# Finding the strain along [111] under uniaxial stress that gives Al (fcc) a chosen Fermi velocity

We want to find the strain along [111] under uniaxial stress at which Al (fcc) has a Fermi velocity of 14.719 ×10⁵ m/s, within 0.020 ×10⁵ m/s. To find it, we use calculations with PBEsol, carried out in Quantum ESPRESSO. Calculations are available only at the following settings: -2, -1, 0, +1 and +2 %.

At -1 %, the first calculation gives 14.837 ×10⁵ m/s. This is too high, and a single run does not show which way to go. So a second run is made at 0 %. It gives 14.955 ×10⁵ m/s.

A straight line through the last two runs reaches the target at about -2.0 %. The nearest available setting is -2 %, which gives 14.710 ×10⁵ m/s. With this, the target of 14.719 ×10⁵ m/s is met within the tolerance, and the search is complete.